# Finding the strain along [111] under uniaxial stress at which Mo (bcc) reaches a given mean nearest-neighbour distance

We wish to determine the strain along [111] under uniaxial stress for which Mo (bcc) has a mean nearest-neighbour distance of 2.7353 Å, allowing a tolerance of 0.0005 Å. Each trial is a calculation with PET-MAD-S 1.6, carried out in UPET. The admissible settings for a run are 0, +1, +2 and +3 %. No other values can be treated.

The calculation at 0 %, our starting point, gives 2.7387 Å.

The first run was made at the extreme setting, and the value obtained is too high. Only settings on one side remain, so +2 % is taken next. It gives 2.7319 Å.

A straight line through the last two runs reaches the target at about +1.0 %. The nearest available setting is +1 %, which gives 2.7355 Å.

This agrees with the target within the tolerance, and the search concludes.